Which of 10 crystals of three elements has an effective hole mass of 0.58 mₑ, within 0.09 mₑ? We calculated the effective hole mass with HLE16 in VASP 6.6.1, one candidate at a time. Before these calculations, the structures were relaxed with r2SCAN. Earlier calculations provide the band gap for all candidates. The table lists them.

```json
[
  {"candidate": "Al3Ga5C6", "structure": "Pm", "band gap (eV)": 0.999},
  {"candidate": "Lu3NbO7", "structure": "Cmcm", "band gap (eV)": 2.701},
  {"candidate": "Al5As3P2", "structure": "R3m", "band gap (eV)": 2.608},
  {"candidate": "Al3GaC3", "structure": "Pm", "band gap (eV)": 1.522},
  {"candidate": "Mg6SeS5", "structure": "P-62m", "band gap (eV)": 3.970},
  {"candidate": "AlGa7C6", "structure": "Pm", "band gap (eV)": 0.863},
  {"candidate": "Mg3ZnSe4", "structure": "P-43m", "band gap (eV)": 3.472},
  {"candidate": "La3NbO7", "structure": "Cmcm", "band gap (eV)": 2.166},
  {"candidate": "Mg6Se5S", "structure": "P-62m", "band gap (eV)": 3.095},
  {"candidate": "In5As3P2", "structure": "R3m", "band gap (eV)": 0.401}
]
```

The choice of candidates followed a trend from earlier results for crystals of three elements. In these, the band gap and the effective hole mass mostly rise together.

We began with AlGa7C6, which gives 0.46 mₑ. To raise the result, we chose Al3Ga5C6, whose band gap is larger (0.999 eV). This gives 0.51 mₑ. This crystal meets the target of 0.58 mₑ, and the search ends.